Using PBEsol in VASP 6.6.1, I searched for the thickness of a film with (11-20) faces that brings the density of states near the Fermi level of BaSi2 (P6/mmm) to 0.393 states/eV per atom, within 0.007 states/eV per atom. The settings are limited to 4.1, 6.1, 8.2 and 10.2 Å, so any run has to use one of them.

My first run was at 10.2 Å. It gave 0.330 states/eV per atom. Starting from the extreme setting gave a result below the target, so there was only one direction left to go. I moved to 8.2 Å, and the result was 0.395 states/eV per atom. Since this lies within the tolerance, no further runs were needed. The search took two runs in total.